The density of Al8Cu3Ir (C222) should come to 5.47 g/cm³, within 0.01 g/cm³. Calculations in GPAW with r2SCAN show at which biaxial strain in the (001) plane this happens. Runs are possible only at 0, +1, +2 and +3 %.

Starting at +1 %, the calculation returns 5.53 g/cm³. With the value too high, the search turns to +3 %, because stretching a crystal usually lowers its density. The run gives 5.42 g/cm³. The last two runs, joined by a straight line, point to about +2.1 %. The next run, at +2 %, the nearest available setting, gives 5.47 g/cm³. That is within the tolerance. The search ends after three runs.